The aim here is to find the biaxial strain in the (0001) plane at which SnS2 (CdI2 type) has a volume per atom of 22.79 Å³, give or take 0.06 Å³. Each run uses PBE+D3(BJ) in VASP 6.6.1. Runs can be done only at -2.4, -1.2, 0, +1.2 and +2.4 %, and at no other settings.

Run one is at -1.2 % and comes out at 22.20 Å³. So far the result is too low, and stretching a crystal usually gives it more volume. That points to 0 %, and the run there gives 22.51 Å³. The last two runs, joined by a straight line, suggest about +1.1 %. At +1.2 %, the nearest setting on offer, the result is 22.80 Å³. This result is within tolerance, and the search is done.